Selection of a crystal by band gap from crystals that contain caesium

We sought, among 11 crystals that contain caesium, a crystal with a band gap of 2.6 eV to within 0.2 eV. Candidates were calculated one after another with HSE06 using VASP 6.6.1. The structures entering these calculations had been optimized with PBEsol.

The known values of the mean atomic mass for the candidates are given in the following table.

| candidate | structure | mean atomic mass (u) |
|---|---|---|
| CsCaHfNbO6 | F-43m | 54.04 |
| Cs2TeBr6 | Fm-3m | 96.98 |
| Cs2ZrI6 | Fm-3m | 124.27 |
| Cs2LiBiBr6 | P4/mmm | 96.12 |
| CsAsF6 | R-3 | 40.23 |
| Cs2KCrF6 | Fm-3m | 47.09 |
| CsNa3I4 | Pm-3m | 88.69 |
| Cs2PbO3 | Cmcm | 86.84 |
| Cs2NaYF6 | Fm-3m | 49.17 |
| CsRbF2 | P4/mmm | 64.09 |
| Cs3I2Br | P4/mmm | 122.07 |

For crystals that contain caesium, earlier results indicate that the band gap is mostly smaller where the mean atomic mass is higher. The search made use of this relation.

We began with CsCaHfNbO6, for which the band gap is 3.8 eV. To lower the result, we selected a crystal with a higher mean atomic mass: CsRbF2, at 64.09 u. Its calculation yields 8.1 eV. The value for CsRbF2 departs further from the target, against the expected trend, so the mean atomic mass evidently does not determine the outcome alone. With the value above the target, the search moved to Cs2ZrI6, a crystal with a higher mean atomic mass (124.27 u), which gives 2.6 eV. As this value matches the target within the tolerance, the search ends with this crystal, after three runs in total.